The aim of this part of the work was to locate the biaxial strain in the (100) plane for which the minimum direct gap of AgCNO (Cmcm) equals 2.036 eV within a tolerance of 0.020 eV. The calculations were carried out with optB88-vdW in Quantum ESPRESSO 7.5. All calculations were performed on structures that had previously been relaxed with r2SCAN+D3(BJ). Since runs are possible only at -2, -1, 0, +1 and +2 %, the answer is restricted to these values.

An initial calculation at 0 % yields 2.245 eV.

As this exceeds the target and the direction of the dependence was not yet known, we made a second run at -1 % and obtained 2.335 eV.

A straight line through the last two results reaches the target at about +2.3 %. The nearest available setting is +2 %, which gives 2.047 eV.

The result is thus within the tolerance, and the search concluded after three runs in total.